We seek the biaxial strain in the (0001) plane at which the volume per atom of Ge2SnN4 (R3m) comes to 11.293 Å³, within 0.020 Å³. Each run is a calculation with PET-MAD-S 1.6 in UPET. Only the settings 0, +0.8, +1.6 and +2.4 % can be computed.

We begin at 0 %. The result is 11.020 Å³. At this stage the value is too low. Because stretching a crystal usually gives it more volume, the search moves to +0.8 %. The result is 11.160 Å³. The last two runs define a straight line. It meets the target at roughly +1.56 %, so the next run is at +1.6 %. The value is 11.303 Å³. This lies within the tolerance. The search ends here.